This section finds the thickness of a film with (010) faces that gives AlIn2N3 (Imm2) an ionisation energy of 5.904 eV, within 0.002 eV. All runs used HSE06@PBE as implemented in GPAW 26.7.0. All structures were first relaxed with PBEsol. Only 5.1, 10.2, 15.2 and 20.3 Å are available as settings for the runs.

We started at 5.1 Å. This gives 5.472 eV. Since the first run used an extreme setting and came out too low, the search could only continue in one direction. 15.2 Å was next and gave 5.900 eV. The target was not yet reached, so we went on to 20.3 Å. It gives 5.905 eV. The result is close enough to 5.904 eV, so no further runs were needed.